The task is to find which of 12 crystals of space group Pmm2 that contain oxygen has a band gap of 1.071 eV, to within 0.100 eV. The band gap is calculated for one candidate at a time with HSE06@PBE in GPAW 26.7.0. All structures were first relaxed at the PBE+D3(BJ) level.

The following table gives the known mean atomic mass for every candidate.

```
candidate  mean atomic mass (u)
MgSnO2                    43.75
ZrHfGe2O8                 45.25
In2BrClO2                 62.83
Zr2SiGeO8                 34.26
ZnCd2SnO4                 59.11
MgSn5O6                   59.49
ZrHfTeO3                  74.22
ZnSnO2                    54.02
ZrGe2SnO8                 40.27
BNO2                      14.20
ZrSiGe2O8                 32.71
Sn3PbO4                   78.42
```

For crystals of space group Pmm2 that contain oxygen, previous results indicate that the band gap is mostly smaller where the mean atomic mass is higher. The choice of the next candidate follows this trend. The first candidate is ZnSnO2, with a band gap of 1.949 eV. Since the value is too high, the search moves to a higher mean atomic mass and takes In2BrClO2 (62.83 u), which yields 3.147 eV. In2BrClO2 departs from the rule of thumb, its result lying further from the target, so the mean atomic mass alone is an imperfect guide. Being too high, this points towards a higher mean atomic mass. The candidate Sn3PbO4, with a mean atomic mass of 78.42 u, gives 0.716 eV. The last two results, joined by a straight line, point to a mean atomic mass of about 76.14 u. ZrHfTeO3, with 74.22 u, is the closest remaining candidate and gives 1.126 eV. This is the crystal sought, and the search ends after four runs.